### Effect of thickness of a film with (110) faces on the mean nearest-neighbour distance of GaN (zinc blende)

At which thickness of a film with (110) faces does the mean nearest-neighbour distance of GaN (zinc blende) reach 1.923 Å, within 0.001 Å? Calculations with PET-OMat-S in UPET answer this question. Runs are restricted to 6.4, 8, 9.6 and 11.2 Å, and no intermediate settings can be computed.

At 9.6 Å, the first run gives 1.925 Å. Since the value is too high and the direction is not yet known, a second run follows at 6.4 Å, giving 1.907 Å. The results at 6.4 Å and 9.6 Å lie on either side of the target. The run at 8 Å in between yields 1.923 Å. This lies within the tolerance, and the search ends here.

All runs described above are listed below in the order in which they were made.

| thickness (Å) | mean nearest-neighbour distance (Å) |
|---|---|
| 9.6 | 1.925 |
| 6.4 | 1.907 |
| 8 | 1.923 |